Among 11 crystals that contain copper, one with a band gap of 1.90 eV, within 0.05 eV, is to be found. Candidates are calculated one by one with evGW0@PBEsol in VASP 6.6.1. These calculations start from structures that had already been relaxed with HSE06.

For each candidate, the mean atomic mass is known in advance. It is listed here.

| candidate | mean atomic mass (u) |
|---|---|
| CuBSeS (P-4) | 46.3 |
| ZnGa2CdCu2S6 (P1) | 53.1 |
| AlCuTe2 (I-42d) | 86.4 |
| Cu3As (ReO3 type) | 66.4 |
| CuBSeS (I2_12_12_1) | 46.3 |
| CuBSe2 (I-42d) | 58.1 |
| AlCuTe2 (Pmn2_1) | 86.4 |
| GaCuO2 (R-3m) | 41.3 |
| Cu3P (ReO3 type) | 55.4 |
| CuBS2 (I-42d) | 34.6 |
| AlCuSe2 (I-42d) | 62.1 |

For crystals that contain copper, earlier results suggest that the band gap tends to be smaller when the mean atomic mass is higher. We let this guide the search. Our first choice is CuBSeS (I2_12_12_1), which gives 2.30 eV. The result is above the target. The next candidate should have a higher mean atomic mass, so we take CuBSe2 (58.1 u) and obtain 2.12 eV. From a straight line through the last two results we estimate a mean atomic mass of 72.5 u. The nearest candidate left is Cu3As, with 66.4 u, giving 1.28 eV. A straight line through the last two results puts the target at a mean atomic mass of about 60.3 u. Of the remaining crystals, AlCuSe2 comes nearest (62.1 u), and it gives 2.08 eV. The last step is to compare the remaining candidates with the range the search now calls for. By the search rule and the results so far, a mean atomic mass between 62.1 u and 66.4 u is needed to reach 1.90 eV. None of the untried candidates has one. With four runs made in total, the search ends, and the closest result belongs to AlCuSe2, with 2.08 eV.